### Finding the share of Hg replaced by Cd that gives ZnHgS2 (Cm) a target lattice parameter b

This section finds the share of Hg replaced by Cd that gives ZnHgS2 (Cm) a lattice parameter b of 12.124 Å. The tolerance is 0.002 Å. PET-OMat-S calculations in UPET are used. Calculations can be done at 0, 33.3, 66.7 and 100 % only.

We start at 33.3 %. The result is 12.105 Å. The result falls short of the target. With one point the direction is unknown, so we try 100 %, which gives 12.077 Å. The direction was wrong. At 0 %, on the other side, the result is 12.123 Å. The result meets the target of 12.124 Å within the tolerance. The search ends after three runs.